The target is a maximum zone-centre phonon frequency without LO shift of 960.5 cm⁻¹, within 30.0 cm⁻¹, among 14 crystals that contain silicon. Calculations with SevenNet-0 in SevenNet 0.13.0 were done for one candidate at a time.

The table below lists the mean nearest-neighbour distance of each candidate, taken from earlier calculations.

| candidate | mean nearest-neighbour distance (Å) |
|---|---|
| Ti2TaSiC2 (P-6m2) | 2.2322 |
| In2SiGeO7 (Pm) | 1.7730 |
| CoNiMoSi6 (P3m1) | 2.3203 |
| W2Si3Ge (C2/m) | 2.6319 |
| HfTaIn2Si2 (P-3m1) | 2.8011 |
| Ni2Pd2SiGe3 (Pm) | 2.3878 |
| Zn4SiGeO8 (P3m1) | 1.8336 |
| TaNiSi (half-Heusler) | 2.4388 |
| ZrVRuSi2 (I-4m2) | 2.4754 |
| La2SiGeO7 (Cm) | 1.8247 |
| BaSiCO (P3m1) | 1.9766 |
| Hf3Pd2Si3 (Cmcm) | 2.5257 |
| ZnCdSi2O6 (C2/c) | 1.7368 |
| Si7Ge3 (Cm) | 2.3823 |

In earlier results for crystals that contain silicon, the mean nearest-neighbour distance and the maximum zone-centre phonon frequency without LO shift mostly move in opposite directions, with a larger mean nearest-neighbour distance going with a lower maximum zone-centre phonon frequency without LO shift, and this guided the choice. For the first candidate, BaSiCO, the maximum zone-centre phonon frequency without LO shift is 758.0 cm⁻¹. The result falls short of the target, so ZnCdSi2O6 was chosen for its smaller mean nearest-neighbour distance (1.7368 Å). It gives 987.2 cm⁻¹. Since this is within the tolerance, the search ended here with the crystal that was being looked for, having needed two runs.